At what biaxial strain in the (001) plane does PaIr3 (Cu3Au type) attain a strain normal to the plane of -2.00 %, to within 0.20 %? Calculations with r2SCAN+SOC in the unnamed plane-wave code are used to answer this. Within this study, a crystal can be evaluated at -2.4, -1.2, +1.2 and +2.4 % only.

The first run, at -1.2 %, gives 1.05 %.

The result up to this point is too high. Given that a crystal that is stretched in a plane usually gets thinner across it, the setting +1.2 % is examined next. It gives -1.03 %.

A linear estimate from the last two runs places the target near +2.3 %. The closest setting available is +2.4 %, which yields -2.06 %.

This is within the tolerance around the target, and no further runs are needed. The search required three runs in total.